This search goes through 13 crystals of space group P3m1 looking for a band gap of 0.60 eV (tolerance 0.10 eV). Each candidate is calculated on its own, using MS2 in GPAW 26.7.0. The crystal structures were relaxed beforehand with r2SCAN. Here is the mean atomic mass for every candidate, known before the search:

```
candidate    mean atomic mass (u)
Al5BN6                       19.1
AlGaBN3                      24.9
Al3GaIn2As6                  69.2
Ga6Sb2P3N                    64.1
SiGeSn                       73.1
GeSn                         95.7
BSbP2                        48.6
TaNbC                        95.3
AlB2SbP2                     38.7
Si7Ge                        33.7
AlB2As3                      45.6
Si5Ge6Sn                     57.9
Si3Sn                        50.7
```

In earlier results for crystals of space group P3m1, those with a higher mean atomic mass mostly showed a smaller band gap. So we lean on the mean atomic mass when choosing. Starting with SiGeSn: 0.00 eV. That falls short. Trying a lower mean atomic mass with Ga6Sb2P3N (64.1 u) gives 0.00 eV. Below target. Next is Si3Sn, with a lower mean atomic mass (50.7 u). Result: 0.29 eV. Drawing a straight line through the two latest points suggests a mean atomic mass near 36.4 u. So next is AlB2SbP2 (38.7 u): 0.78 eV. Linear estimate: a mean atomic mass of about 43.1 u. The nearest remaining candidate is AlB2As3 at 45.6 u, which gives 0.69 eV. That matches 0.60 eV within the tolerance, so this is our crystal.